# A search over crystals of space group P-3m1 for a chosen Fermi velocity

We search 12 crystals of space group P-3m1 for a Fermi velocity of 3.446 ×10⁵ m/s, allowing a deviation of 0.300 ×10⁵ m/s. The calculations, one candidate at a time, use LDA in VASP 6.6.1.

Earlier calculations already give the volume per atom for each candidate, as listed in the following table.

```
candidate,volume per atom (Å³)
Al2Ni,13.20
ZnPtGe2,17.20
CoAgSb2,18.97
AuPdSn2,20.46
LiVS2,13.78
ZnPtSi2,16.13
CuAuSn2,19.79
LiTiS2,14.82
TiMoN2,9.45
BaSi2,24.18
MnCu2,10.66
ZnPtSn2,20.20
```

We can guide the search with a trend seen in earlier results for crystals of space group P-3m1: where the volume per atom is larger, the Fermi velocity is mostly higher as well.

The first candidate is ZnPtSn2, and the calculation gives 9.563 ×10⁵ m/s. Because the value is above the target, we look for a smaller volume per atom and take MnCu2 (10.66 Å³). Its result is 3.480 ×10⁵ m/s. This matches the target of 3.446 ×10⁵ m/s, so the search stops after two runs.